### Control of density in ZrTi3Si4 (Pm) by biaxial strain in the (001) plane

At what biaxial strain in the (001) plane does the density of ZrTi3Si4 (Pm) reach 4.667 g/cm³, within 0.005 g/cm³? Calculations with r2SCAN in VASP are used to answer this. Calculations are available only at -1, -0.5, 0, +0.5 and +1 %.

We start at 0 %, which gives 4.637 g/cm³.

Given that stretching a crystal usually lowers its density and that the present value is too low, the next run uses -0.5 %. Its result is 4.665 g/cm³. With this result inside the tolerance, the search is complete after two runs.